The task: find, among 16 crystals with the Heusler structure, one with a lattice parameter a of 6.9713 Å, to within 0.0700 Å. Each candidate is calculated separately with PBE in GPAW 26.7.0. We already have the mean atomic mass for all candidates. They are listed here.

| candidate | mean atomic mass (u) |
|---|---|
| Li2TlPb | 106.36 |
| TaWMo2 | 139.17 |
| Li2InPb | 83.97 |
| Li2LuMg | 53.29 |
| NbAl2Ni | 51.39 |
| LiAl2Rh | 40.95 |
| Sr2LaIn | 107.24 |
| Li2LaPb | 90.00 |
| CoCu2Ru | 71.77 |
| NbWMo2 | 117.16 |
| TiCo2Sn | 71.11 |
| Li2LuIn | 75.92 |
| CuAgPd2 | 96.06 |
| SrCaCd2 | 88.13 |
| LiPd2Sn | 84.62 |
| AlCu2Ag | 65.49 |

We use a trend from earlier results. In crystals with the Heusler structure, the lattice parameter a is mostly larger when the mean atomic mass is higher.

For NbAl2Ni, the first candidate, the lattice parameter a is 6.1639 Å. Below the target. Next candidate: Li2InPb, with a higher mean atomic mass of 83.97 u. Result: 6.9655 Å. The result is within the tolerance of the target. We have found the crystal.